AlCu2Ag2 (R3m): strain along [0001] under uniaxial stress required for a given volume per atom

The strain along [0001] under uniaxial stress is sought at which the volume per atom of AlCu2Ag2 (R3m) comes to 14.47 Å³, within 0.02 Å³. The volume per atom is calculated with PBEsol in Quantum ESPRESSO. Restriction: the setting is limited to 0, +1.2, +2.4 and +3.6 %.

Starting at 0 %: 14.36 Å³.

It is known that stretching a crystal usually gives it more volume. With the value too low, the search moves to +1.2 %, which gives 14.42 Å³.

Estimate (straight line, last two runs): +2.2 %. Available setting closest to it: +2.4 %, with 14.50 Å³.

Search ended without a match. Adjacent settings +1.2 % and +2.4 % bracket 14.47 Å³, yet neither is within the tolerance. The nearer result is that of +2.4 %, 14.50 Å³. By linear interpolation, the target would be reached at about +2.0 %.